Which of the crystals of space group I4_1/amd has the wanted minimum direct gap

Target: a minimum direct gap of 7.8 eV, within 0.2 eV. Candidates: 13 crystals of space group I4_1/amd. Each is calculated in turn with HSE06@PBE in GPAW. All geometries come from an earlier relaxation with PBE. Candidates with their known mean atomic mass:

```
candidate,mean atomic mass (u)
HfO2,70.16
ZnHgF4,56.99
ZnCdF4,42.30
HfSiO4,45.10
YPO4,30.65
TlReS4,86.47
CaWO4,47.99
YGaN2,46.66
TaBiO4,75.65
HfS2,80.87
GeO2,34.88
HfSe2,112.14
SnO2,50.24
```

Earlier results for crystals of space group I4_1/amd suggest that a higher mean atomic mass usually comes with a smaller minimum direct gap. The search uses this. The search starts with HfSe2, which gives 1.4 eV. That is too low, so the next candidate has a lower mean atomic mass: ZnCdF4, at 42.30 u. It gives 5.0 eV. The last result is too low. A lower mean atomic mass points to YPO4 (30.65 u), which gives 7.9 eV. A match. Search finished after three runs.